The mean nearest-neighbour distance of MoGe (P2_13) should reach 2.509 Å, within 0.001 Å. The biaxial strain in the (001) plane needed for this is found from MACE-MPA-0 calculations in MACE 0.3.16. Calculations are available only at the following settings: -1, 0, +1 and +2 %.

Starting at 0 %, the value comes out as 2.511 Å. Because stretching a crystal usually moves its atoms apart and the value so far is too high, -1 % is the setting to try next. It gives 2.509 Å. This is within the tolerance, which ends the search after two runs.